Screening crystals of space group R3m by minimum direct gap

Our aim is a crystal with a minimum direct gap of 0.467 eV, within 0.080 eV, among 12 crystals of space group R3m. We calculate candidates one after the other with MS2 in VASP. We relax the crystal structures with PBEsol before these calculations.

The table below lists the mean atomic mass of each candidate, which is already known.

\begin{tabular}{lr}
\hline
candidate & mean atomic mass (u) \\
\hline
SrPbNF & 82 \\
GeSiC2 & 31 \\
GaAlP2 & 40 \\
Mg2Zn3O5 & 32 \\
SrCaNF & 40 \\
LiCd5O3F5 & 51 \\
GePb4Te4Se & 149 \\
AlIn3SbP3 & 73 \\
Au4PbP10 & 87 \\
MgAlGaO4 & 26 \\
Al5SbAs4 & 56 \\
BaCaTi2O6 & 37 \\
\hline
\end{tabular}

The choice follows a trend from earlier results for crystals of space group R3m: where the mean atomic mass is higher, the minimum direct gap is mostly smaller.

Our first calculation, for GeSiC2, yields a minimum direct gap of 2.269 eV.

The result is too high, so we move to a crystal with a higher mean atomic mass: Au4PbP10, with 87 u. It gives 0.880 eV.

The last value lies above the target, so the next candidate needs a higher mean atomic mass. We choose GePb4Te4Se (149 u), which gives 0.503 eV.

This is the crystal in question, and the search ends after three runs.